We sought the biaxial strain in the (001) plane at which the minimum direct gap of RbBr (rock salt) reaches 4.34 eV, within 0.01 eV, using PBE+D3(BJ) calculations in SIESTA. Runs can be carried out only at -1, 0, +1 and +2 %, with no intermediate settings.

At 0 %, the initial run returns 4.43 eV. With the value above the target and only one point available, we added a run at -1 %, which yields 4.48 eV.

From a straight line through the last two points, the target should lie at roughly +1.8 %. The run at +2 %, the nearest setting available, yields 4.32 eV. With the target bracketed by the runs at 0 % and +2 %, the intermediate setting +1 % was tried next and yields 4.37 eV. No available setting reproduces 4.34 eV within the tolerance. The results for the neighbouring settings +1 % and +2 % enclose the target, and the one for +2 %, 4.32 eV, comes closest. Interpolating linearly between them places the target at about +1.6 %.